The task is to find the biaxial strain in the (0001) plane at which Ge7C (P3m1) has an in-plane stress of 1.42 GPa, to within 0.30 GPa, using calculations with r2SCAN in VASP. Only -1.6, -0.8, +0.8 and +1.6 % are available as settings for the runs, and any answer must be chosen from among them.

Our first run is at +1.6 %, and it comes out at 3.00 GPa. Since the value is too high and more stretching needs more tensile stress, there is no need to test settings on the other side. The next run, at −0.8 %, produces −1.65 GPa. The linear estimate based on the last two runs is about +0.78 %. Since +0.8 % is the nearest setting we have, we run there and find 1.54 GPa. This result is within the tolerance, which completes the search.